**Selecting among crystals that contain niobium by Sommerfeld coefficient**

Among 15 crystals that contain niobium, one is to be found whose Sommerfeld coefficient equals 1.26 mJ/(K²·mol of atoms) within a tolerance of 0.10 mJ/(K²·mol of atoms). The candidates are calculated one after another, with PBEsol+DMFT in w2dynamics. Prior to these calculations, each crystal structure was relaxed with r2SCAN. The calculations assume a paramagnet at 600 K. The maximum instantaneous d-shell moment of each candidate is known from earlier calculations and is listed in the table below.

| candidate | max. instantaneous moment of a d shell (μB) |
|---|---|
| SrNbO3 (R-3c) | 1.495 |
| Ta2NbVN4 (Pmm2) | 1.681 |
| Nb3Al2Mo3 (R32) | 1.769 |
| TaNbN2 (Pbcm) | 1.567 |
| NbO2 (rutile) | 1.439 |
| Nb4O5 (P4_2/nmc) | 1.576 |
| Nb6AlSb (Pm-3) | 1.742 |
| NbSi2 (I4/mmm) | 1.719 |
| NbB2 (I4_1/amd) | 1.676 |
| ZrTaNbRu3 (P4mm) | 1.722 |
| Hf2NbN (Cmmm) | 1.726 |
| TiTaNbRu3 (P4mm) | 1.742 |
| Hf2NbVN4 (Cm) | 1.770 |
| NbNi (Pmma) | 1.758 |
| Nb2AlC (R-3m) | 1.697 |

Earlier results for crystals that contain niobium show a tendency for a larger maximum instantaneous d-shell moment to go with a larger Sommerfeld coefficient, and this tendency guides the search.

The first candidate chosen is NbSi2. Its Sommerfeld coefficient is calculated as 0.75 mJ/(K²·mol of atoms). This is too low, so a crystal with a larger maximum instantaneous d-shell moment is taken next: NbNi, whose maximum instantaneous d-shell moment is 1.758 μB. It gives 3.46 mJ/(K²·mol of atoms). Drawing a straight line through the two most recent results places the target near a maximum instantaneous d-shell moment of 1.726 μB. The candidate closest to this is Hf2NbN (1.726 μB), which yields 1.26 mJ/(K²·mol of atoms). Since the target of 1.26 mJ/(K²·mol of atoms) is met within the tolerance, this crystal is taken as the answer.